On the share of Se replaced by S required for a prescribed effective hole mass of SrSe (rock salt)

We determine the share of Se replaced by S at which the effective hole mass of SrSe (rock salt) reaches 0.469 mₑ to within 0.005 mₑ, using r2SCAN calculations performed with GPAW. In the present work, only the settings 0, 50, 75 and 100 % were accessible to calculation.

We begin at 50 %, which gives 0.511 mₑ. The result exceeds the target. As the direction of the dependence is not yet known, a further run at 100 % is performed, yielding 0.570 mₑ.

The straight line through the preceding two runs meets the target at roughly 14 %. At the nearest available setting, 0 %, the result is 0.471 mₑ. The result agrees with the target of 0.469 mₑ within the tolerance, which concludes the search.